Among 9 crystals that contain bismuth, one with a minimum direct gap of 1.02 eV, to within 0.10 eV, is sought. Each candidate is calculated in turn with optB88-vdW in SIESTA 5.4.2. Geometries were taken from a prior relaxation with PBEsol. Below, each candidate is listed with its known mean atomic mass.

| candidate | structure | mean atomic mass (u) |
|---|---|---|
| TlBiTeSe | R3m | 155.0 |
| AlBiO3 | R3c | 56.8 |
| Ge2Bi2Te3Se2 | Cm | 122.7 |
| Cs2LiBiCl6 | Fm-3m | 69.4 |
| LiBiTeSe | Pmn2_1 | 105.6 |
| Sn2Bi2O7 | Fd-3m | 69.8 |
| Bi2SeO2 | I4/mmm | 105.8 |
| K2BiPCO7 | P2_1/m | 36.8 |
| InBiS3 | P2_1/m | 84.0 |

Among crystals that contain bismuth, a higher mean atomic mass has mostly gone with a smaller minimum direct gap in earlier results. The search uses this to pick the next candidate.

1. The first candidate is Ge2Bi2Te3Se2, with a minimum direct gap of 0.30 eV.
2. With the value too low, the next candidate is LiBiTeSe, with a lower mean atomic mass (105.6 u). It yields 1.01 eV.

This is the crystal that was looked for, and the search ends.